Screening crystals that contain indium for a target mean nearest-neighbour distance

The question is which of 14 crystals that contain indium has a mean nearest-neighbour distance of 2.7671 Å, within 0.0300 Å. I calculate the mean nearest-neighbour distance for one candidate at a time with PBEsol in SIESTA. The candidates and their known mean atomic masses:

| candidate | structure | mean atomic mass (u) |
|---|---|---|
| Ga2InSbAsP | Pmm2 | 80.32 |
| GaInAs2 | R3m | 83.60 |
| InSnO4 | I-4m2 | 49.59 |
| InAuSb2 | P3m1 | 138.83 |
| Cr2In | I4/mmm | 72.94 |
| AlIn2BSb4 | Pm | 94.31 |
| Sc3In2N5 | Immm | 43.45 |
| In3Cu5O4 | Pm | 60.52 |
| Y2InN3 | Immm | 55.78 |
| InCu | WC type | 89.18 |
| In2Cu | I4/mcm | 97.73 |
| ScInO3 | R3c | 41.55 |
| LiInSe2 | R-3m | 69.93 |
| GaInAsN | Pm | 68.37 |

I guide the choice by a trend seen in earlier results for crystals that contain indium: those with a higher mean atomic mass mostly have a larger mean nearest-neighbour distance. I start with AlIn2BSb4. Its mean nearest-neighbour distance comes out as 2.5277 Å. The last value is too low. I continue with In2Cu, whose mean atomic mass of 97.73 u is higher, and get 2.7541 Å. This is the crystal sought. The search is complete.